## Selecting among crystals of space group P3m1 by their elastic constant C13

The aim is to find, among 9 crystals of space group P3m1, a crystal whose elastic constant C13 is 34.2 GPa to within 3.0 GPa. Candidates were calculated one after another using PET-OMat-S in UPET.

The following table lists the volume per atom of each candidate, taken from earlier calculations.

| candidate | volume per atom (Å³) |
|---|---|
| TiTa2NbCo8 | 12.5 |
| Ga3CoCu | 14.5 |
| Zn3Hg3SeS5 | 24.0 |
| B6Sb5As | 17.6 |
| LaScGaN3 | 13.1 |
| NiCuRh | 12.5 |
| Mn2NiSeS2 | 15.5 |
| AlGaBiP | 26.6 |
| CdCo3O4 | 13.4 |

Among crystals of space group P3m1, a larger volume per atom has in earlier results mostly gone together with a lower elastic constant C13, and the search makes use of this. The search begins with AlGaBiP, which gives 24.4 GPa. The next candidate is Zn3Hg3SeS5, selected for its smaller volume per atom of 24.0 Å³, since the previous value was too low. Its result is 36.2 GPa. The result falls within the tolerance, so this crystal is the one that was looked for, and the search ends after two runs.